Adjustment of biaxial strain in the (0001) plane to reach a set minimum direct gap for WSeS (R3m)

The aim was to find the biaxial strain in the (0001) plane at which the minimum direct gap of WSeS (R3m) reached 1.728 eV, within 0.020 eV. This was determined by calculations with PBE+D3(BJ) in GPAW 26.7.0. Calculations could be carried out only at -0.75, 0, +0.75 and +1.5 %.

At 0 %, the starting point, the result was 1.821 eV. Because the value was too high and the direction of change was not yet known, +1.5 % was tried next, with a result of 1.623 eV.

From the last two runs, a linear estimate placed the target at roughly +0.70 %. The nearest setting available was +0.75 %, which gave 1.719 eV. This lay within the tolerance, and no further settings were tried.